# How the pressure was adjusted to set the mean nearest-neighbour distance of AlAuO2 (R-3m)

Our goal was a mean nearest-neighbour distance of 2.114 Å, within 0.001 Å, for AlAuO2 (R-3m). The question was which pressure gave this, and we found out by calculation with PBE+D3 in CP2K. We restricted ourselves to 0, 1.5, 3 and 6 GPa, because no calculations could be carried out at any other setting.

We began with a run at 1.5 GPa, which gave 2.108 Å.

We were too low at this stage. Since pressure usually brings the atoms closer together, we moved to 0 GPa, on the side that should correct this. That run gave 2.115 Å. That result fell within the tolerance of the target, and we ended the search after two runs.